Runs with LDA in the unnamed code are used to find the uniaxial strain along z at which Hf (hcp) has a shortest interatomic distance of 3.110 Å, to within 0.002 Å. Calculations are available only at the following settings: -3, -2.5, -2, -1.5, -1, -0.5, 0, +0.5, +1, +1.5, +2, +2.5 and +3 %.

At -1.5 %, the first run yields 3.030 Å.

It is known that stretching a crystal usually moves its atoms apart. With the current value too low, the next run therefore uses +1.5 % and returns 3.090 Å.

On a straight line through the two latest runs, the target falls at about +2.50 %. At +2.5 %, the nearest setting, the value is 3.111 Å.

That is close enough to 3.110 Å, and no further runs are made. In total three runs were needed.

The following table gives each of these runs in turn, in the order in which they were carried out.

<table>
<tr><th>strain (%)</th><th>shortest distance (Å)</th></tr>
<tr><td>-1.5</td><td>3.030</td></tr>
<tr><td>1.5</td><td>3.090</td></tr>
<tr><td>2.5</td><td>3.111</td></tr>
</table>